Finding the biaxial strain in the (10-10) plane that gives CrRe2 (P-3m1) a chosen in-plane stress

For CrRe2 (P-3m1), what biaxial strain in the (10-10) plane gives an in-plane stress of -10.871 GPa within 2.000 GPa? Calculations with PBEsol, done in SIESTA 5.4.2, will tell us. Only a fixed set of settings is available for the runs, namely -2.4, -1.2, +1.2 and +2.4 %.

At -1.2 %, the starting point, the calculation yields -7.049 GPa. The result so far is too high. Since more stretching needs more tensile stress, the next setting should lie on the side that corrects this, so we ran -2.4 %, which gave -14.993 GPa. Here the search stops without success. Settings -2.4 % and -1.2 % sit next to each other, and their results fall on either side of -10.871 GPa, but neither is close enough. The nearer one is -1.2 %, which gave -7.049 GPa. Drawing a straight line between the two results puts the target at roughly -1.8 %.